The task was to find the pressure that brought the lattice parameter b of MnB (Pnma) to 2.954 Å, within 0.001 Å. Calculations were done with PBEsol in Quantum ESPRESSO. Runs were possible only at 0, 1.5, 3 and 4.5 GPa.

At 4.5 GPa, the first result was 2.949 Å. The result so far was too low. It is known that pressure usually shortens the lattice parameters, so 1.5 GPa was chosen next and gave 2.957 Å.

A linear estimate from the last two runs put the target near 2.6 GPa, so we ran at 3 GPa, the closest setting available. It gave 2.953 Å. This was within the tolerance, and the search ended after three runs.

The table below lists all runs described above, in the order in which they were made.

```
pressure (GPa)	b (Å)
4.5	2.949
1.5	2.957
3	2.953
```